## Searching crystals of space group P4/mmm for a given maximum zone-centre phonon frequency without LO shift

The question is which of these 10 crystals of space group P4/mmm has a maximum zone-centre phonon frequency without LO shift of 287.23 cm⁻¹, within 3.00 cm⁻¹. The maximum zone-centre phonon frequency without LO shift is calculated with EAM in LAMMPS 22 Jul 2025, one candidate at a time. The following list gives the mean atomic mass of each candidate, known in advance.

| candidate | mean atomic mass (u) |
|---|---|
| AlNi6Pt | 71.8 |
| Ta5CoMo4 | 134.7 |
| TiFe2Mo | 63.9 |
| FeNiPd2 | 81.8 |
| CoCuAg2 | 84.6 |
| CuAgPt2 | 140.4 |
| Al3Cu | 36.1 |
| CoNi3 | 58.8 |
| TiAlCu2 | 50.5 |
| AuPd | 151.7 |

The choice follows a trend seen in earlier results for crystals of space group P4/mmm: those with a higher mean atomic mass mostly have a lower maximum zone-centre phonon frequency without LO shift.

1. The first candidate is CoCuAg2, with a maximum zone-centre phonon frequency without LO shift of 225.05 cm⁻¹.
2. The last result lies below the target. Going to a lower mean atomic mass, the choice is Al3Cu with 36.1 u, giving 289.25 cm⁻¹.

With this result inside the tolerance, the search is complete after two runs.